# Finding the pressure that gives Cd4Te2SeS (Pm) a chosen lattice parameter b

For Cd4Te2SeS (Pm), the lattice parameter b depends on the pressure. The search seeks a lattice parameter b of 4.4648 Å, within 0.0030 Å. The calculations use VASP with PBE. The possible settings are 0, 0.5, 1 and 2 GPa. Values between them were not calculated.

The search starts at 1 GPa. This gives 4.4478 Å.

The last result was too low. In general, pressure usually shortens the lattice parameters. This led to 0.5 GPa as the next setting, with a result of 4.4655 Å. The value is within the tolerance of the target, so the search stopped.